Which of these 12 crystals that contain rhenium has a longitudinal speed of sound of 3.5 km/s, within 0.1 km/s? I calculated the longitudinal speed of sound one candidate at a time with MACE-MPA-0 in MACE 0.3.16.

We already have the volume per atom for all candidates from earlier calculations:

| candidate | structure | volume per atom (Å³) |
|---|---|---|
| ReW | Cmmm | 15.39 |
| ReWMoO9 | P3m1 | 14.15 |
| Re3P | I-42m | 13.99 |
| ReW3 | P4_2/mmc | 16.02 |
| ReW2O9 | P-3m1 | 14.12 |
| Ba2LiReO6 | Fm-3m | 13.98 |
| ReW6Mo | P-4m2 | 16.08 |
| Re2MoO9 | Cmmm | 15.26 |
| TaReTe2S2 | Imm2 | 23.27 |
| MgHf2CdFe4Re4 | P1 | 15.57 |
| ReMo2O9 | P-3m1 | 14.05 |
| Re2MoO9 | P4/mmm | 13.84 |

Guide for the choice: in earlier results for crystals that contain rhenium, those with a larger volume per atom mostly have a lower longitudinal speed of sound.

I started with ReW3, which gives a longitudinal speed of sound of 4.9 km/s. That's too high, so next is a crystal with a larger volume per atom: ReW6Mo, at 16.08 Å³. It gives 4.9 km/s. The result is above the target, so the next candidate should have a larger volume per atom. TaReTe2S2 has 23.27 Å³ and comes out at 3.5 km/s. This crystal fits the target of 3.5 km/s. The search ends here.